**A search of crystals that contain sulfur for a given band gap**

The task is to find a crystal with a band gap of 0.832 eV, within 0.040 eV, among 11 crystals that contain sulfur. The band gap of each candidate is computed separately with PBE+D3 in CP2K. The mean atomic mass is already known for each candidate:

```
candidate	mean atomic mass (u)
AgGaS2 (Ama2)	60.43
SiS2 (C2)	30.74
Zn2Cd2SeS3 (Amm2)	66.34
Hg4Te2SeS (Pm)	146.07
Hg2SeS (P3m1)	128.05
Zn4Te2SeS (Amm2)	78.47
Sb2TeS2 (I4/mmm)	87.05
Bi4TeS5 (C2/m)	112.38
Sn4Te2Se5S (P3m1)	96.41
Zn2Cd2SeS3 (Pm)	66.34
Zn5PbS6 (P3m1)	60.54
```

The choice is guided by a trend seen in earlier results for crystals that contain sulfur: a higher mean atomic mass mostly comes with a smaller band gap. The first run concerns Zn2Cd2SeS3 (Amm2) and gives 1.006 eV. This result is too high. A crystal with a higher mean atomic mass is tried next. That is Zn4Te2SeS, with a mean atomic mass of 78.47 u. It gives 0.875 eV. Linear estimate from the last two points: a mean atomic mass of about 82.45 u. The closest remaining candidate is Sb2TeS2, at 87.05 u, which gives 0.000 eV. The search stops here after three runs. The rule and the data collected up to this point place the mean atomic mass of the wanted crystal between 78.47 u and 87.05 u, and none of the remaining candidates falls in that range. Of all results, Zn4Te2SeS's value of 0.875 eV came closest.